At which pressure does the mean nearest-neighbour distance of W2MoS6O3 (Cmmm) reach 2.1176 Å, within 0.0008 Å? Calculations with PBE in SIESTA can answer this. Runs were possible at a fixed set of settings only. These were 0, 1, 2 and 3 GPa.

A first calculation at 0 GPa gives 2.1327 Å.

The search tries 2 GPa next and gets 2.1222 Å. The reason for this choice is simple. The value was too high, and pressure usually brings the atoms closer together.

Draw a straight line through the last two points. It reaches the target near 2.9 GPa. At 3 GPa, the nearest option, the result is 2.1172 Å.

The target is reached, and the search ends after three runs.